## Tuning the formation energy of Zr2NiPtGe2 (P-4m2) by share of Zr replaced by Hf

At which share of Zr replaced by Hf does the formation energy of Zr2NiPtGe2 (P-4m2) reach -0.9035 eV/atom, within 0.0030 eV/atom? We answer this with PBEsol calculations in the unnamed code. Only the settings 0, 33.3, 66.7, 83.3 and 100 % are available, so the search is limited to these values.

The first run, at 100 %, gives -0.8667 eV/atom.

The value from the first run, made at the extreme setting, is too high. With only one direction left, we take 66.7 % next. The result is -0.8860 eV/atom.

Following a straight line through the two latest results, the target should lie near 37 %. The run at 33.3 %, the nearest setting, gives -0.9025 eV/atom.

This is within the tolerance, so the search ends here.